At what pressure does AlSb (zinc blende) reach a minimum direct gap of 2.016 eV, within 0.030 eV? To find out, I run calculations with LDA in SIESTA. For reference, the settings that can be run are 0, 1.5, 3 and 4.5 GPa. Values in between cannot be computed directly.

At 0 GPa the result is 1.605 eV.

Only one direction is open now. The first run used the setting at the edge of the range and fell short, so the next run uses 3 GPa. Its result is 2.034 eV. This meets the target of 2.016 eV within the tolerance, which ends the search.